Searching crystals of four elements for a target Young's modulus

There are 14 crystals of four elements to choose from. We want one with a Young's modulus of 309.75 GPa, give or take 10.00 GPa. Each candidate is calculated in turn with PBE in the unnamed plane-wave code.

Earlier calculations supply one number per candidate: its mean nearest-neighbour distance. The table gives these numbers.

\begin{tabular}{lrr}
\hline
candidate & structure & mean nearest-neighbour distance (Å) \\
\hline
Ti4Co4SbAs3 & P-43m & 2.45 \\
Y4NiPt3Sb4 & P-43m & 2.81 \\
GaIn3Sb2As2 & Fmm2 & 2.64 \\
ScAlCu2O4 & P-3m1 & 1.90 \\
TaNbAg2O6 & P4/m & 2.12 \\
Cd2HgSe2S & I-4m2 & 2.64 \\
Ti8Mn4Be3Os & Pm-3m & 2.58 \\
Li2TaPO6 & R-3 & 1.80 \\
Al5NiPt2Ru2 & P4mm & 2.57 \\
Ti2NbRu4W & Pmmm & 2.66 \\
Li4CuAgSb2 & R3m & 2.77 \\
HfTi5W2C8 & C2/m & 2.17 \\
Nb4PC2S & P-6m2 & 2.31 \\
KLaSn2O6 & P4/mmm & 2.21 \\
\hline
\end{tabular}

The choice follows a trend seen in earlier results for crystals of four elements. In these crystals, the Young's modulus mostly falls as the mean nearest-neighbour distance rises. A larger mean nearest-neighbour distance usually means a lower Young's modulus. The first candidate is Li4CuAgSb2. Its Young's modulus comes out at 66.33 GPa. To bring the value up, we need a smaller mean nearest-neighbour distance. TaNbAg2O6 has 2.12 Å and gives 214.33 GPa. That falls short. Next is ScAlCu2O4, whose mean nearest-neighbour distance is smaller at 1.90 Å. The calculation yields 148.90 GPa. Against expectation, ScAlCu2O4 moved the value away from the target. The mean nearest-neighbour distance is only part of the story. We keep looking. To bring the value up, we need a smaller mean nearest-neighbour distance. Li2TaPO6 has 1.80 Å and gives 305.41 GPa. So the search has found its crystal. It took four runs.